The transverse speed of sound as a selection criterion for crystals that contain indium

Target: a transverse speed of sound of 2.112 km/s, within 0.050 km/s, among 10 crystals that contain indium. Method: PET-MAD-S 1.6 in UPET 0.3.1, one candidate per run.

The volume per atom of each candidate is known from earlier calculations and is listed in the table below.

| candidate | volume per atom (Å³) |
|---|---|
| AlGaInSb3 (I4mm) | 26.92 |
| InCuSeS (Pm) | 22.80 |
| Mg10Al3In (Cm) | 21.55 |
| InP (zinc blende) | 25.72 |
| In2TeS (Fdd2) | 29.45 |
| Al3In4As7 (C2) | 25.88 |
| Al3GaInSb5 (Cm) | 30.40 |
| AlIn5As5P (Pm) | 26.95 |
| In8Sb3As5 (Pm) | 30.77 |
| LuScInN3 (I4mm) | 12.38 |

Among crystals that contain indium, a larger volume per atom has mostly gone together with a lower transverse speed of sound in earlier results. The search uses this as a guide.

The first candidate is LuScInN3, with a transverse speed of sound of 3.938 km/s.

The result lies above the target, which points to a larger volume per atom. The next candidate is AlGaInSb3, with 26.92 Å³, and it gives 2.101 km/s.

The result for AlGaInSb3, 2.101 km/s, meets the target, and the search ends there after two runs.